## Going through crystals of four elements to hit a chosen band gap

We're looking among 11 crystals of four elements for one with a band gap of 5.0 eV, to within 0.1 eV. We work through them one by one, using LDA in SIESTA. Here is the mean nearest-neighbour distance of each candidate, from earlier calculations:

| candidate | mean nearest-neighbour distance (Å) |
|---|---|
| Zn5TeSe2S2 (Imm2) | 2.380 |
| WMoBi2I2 (P-6m2) | 2.837 |
| AlIn2AsP2 (Cm) | 2.435 |
| GaB2SbP2 (P3m1) | 2.109 |
| ZnPbAsP (I2_12_12_1) | 2.443 |
| Ba2HfGeO6 (P4/mmm) | 2.126 |
| GaGe2BiTe5 (P3m1) | 2.919 |
| Cs5RbAu2Ge8 (Pm) | 2.900 |
| Zr2SiGeO8 (P-4m2) | 1.721 |
| LiZnAgS2 (I-4m2) | 2.481 |
| InCuAgPd3 (P3m1) | 2.625 |

Earlier results for crystals of four elements show that those with a larger mean nearest-neighbour distance mostly have a smaller band gap. We can use that to guide the choice.

1. Our first calculation is for Cs5RbAu2Ge8, and it gives 0.9 eV.
2. This is too low. A crystal with a smaller mean nearest-neighbour distance is next. This is Zr2SiGeO8, with a mean nearest-neighbour distance of 1.721 Å. It gives 5.0 eV.

This one meets the target of 5.0 eV within the tolerance, which makes it the crystal we were after.